**The elastic constant C44 as a search criterion across crystals of space group P3m1**

Target: an elastic constant C44 of 37.3 GPa, within 7.0 GPa. Candidates: 11 crystals of space group P3m1. Method: PBEsol in the unnamed plane-wave code, one candidate per run. The mean nearest-neighbour distance of the candidates, from earlier calculations, is listed below.

| candidate | mean nearest-neighbour distance (Å) |
|---|---|
| Nb2V2CN3 | 2.1098 |
| Zn4TeSe3 | 2.4606 |
| Zn5HgTe5S | 2.5701 |
| SrZnCdAs2 | 2.7218 |
| ZrHf2VN4 | 2.1911 |
| AlGaInP3 | 2.3867 |
| Al2GaN3 | 1.9045 |
| NbGaN2 | 1.9818 |
| NbAlC2 | 2.0559 |
| TaSiN2 | 1.8340 |
| AlB5N6 | 1.5747 |

For crystals of space group P3m1, mean nearest-neighbour distance and elastic constant C44 mostly move in opposite directions in earlier results. A larger mean nearest-neighbour distance therefore suggests a lower elastic constant C44.

1. We start with TaSiN2. It gives 122.8 GPa.
2. Since the value is too high, we try ZrHf2VN4. Its mean nearest-neighbour distance of 2.1911 Å is larger. The result is 105.1 GPa.
3. This is too high, so a crystal with a larger mean nearest-neighbour distance is next: Zn4TeSe3, with 2.4606 Å. It gives 21.9 GPa.
4. A straight line through the last two results puts the target at a mean nearest-neighbour distance of about 2.4107 Å. Of the remaining candidates, AlGaInP3 comes nearest, at 2.3867 Å. It gives 36.8 GPa.

The tolerance is met. The search is complete after four runs.